Using PBE in VASP 6.6.1, we calculate the formation energy of 12 crystals of space group Pm one by one until a value of -0.2159 eV/atom, within 0.0400 eV/atom, is found. As a guide, the following table lists the known mean atomic mass of each candidate.

```
candidate,mean atomic mass (u)
Nb2InCoS2,70.6
ZrHfTi2N2,65.6
Ni3PtSiGe3,77.1
ZnAl6SnN8,28.6
AlGa2InAs4,72.6
Tm2Mn3Cu9P7,61.5
Lu2Mn12P7,58.4
Y4Sc2InBN8,42.7
CdHg5Se3S3,120.7
SiGe3Sn4,90.1
Zr4Ti3VSi8,49.0
NiPtRu2Ge4,93.3
```

The search is guided by a trend seen in earlier results for crystals of space group Pm, namely that those with a higher mean atomic mass mostly also have a higher formation energy.

The first candidate is NiPtRu2Ge4. Its formation energy is -0.3307 eV/atom. Since the value is too low, we choose CdHg5Se3S3, which has a higher mean atomic mass of 120.7 u. The calculation yields -0.2341 eV/atom. The value for CdHg5Se3S3, -0.2341 eV/atom, meets the target of -0.2159 eV/atom. In total, two runs were needed.